### A wanted electron affinity for GaAlN2 (P3m1), reached by changing the thickness of a film with (11-20) faces

The electron affinity of GaAlN2 (P3m1) should reach 2.948 eV within 0.020 eV. The thickness of a film with (11-20) faces is varied to find the point. Method: HSE06@PBE, program: GPAW 26.7.0. The input structures had been relaxed with LDA first. The available settings are 4.7, 6.2, 7.8 and 9.4 Å. No others can be run.

The first run is at 6.2 Å. It gives 3.076 eV.

Above target. With one point the trend is unknown, so 4.7 Å is tried next. Result: 3.385 eV.

The value moved away from the target. 7.8 Å, on the other side, gives 3.018 eV.

The value moved toward the target but did not reach it. 9.4 Å, further on, gives 2.935 eV.

This is close enough. The search is complete after four runs.

The runs described so far are collected in the table below, first to last.

<table>
<tr><th>thickness (Å)</th><th>electron affinity (eV)</th></tr>
<tr><td>6.2</td><td>3.076</td></tr>
<tr><td>4.7</td><td>3.385</td></tr>
<tr><td>7.8</td><td>3.018</td></tr>
<tr><td>9.4</td><td>2.935</td></tr>
</table>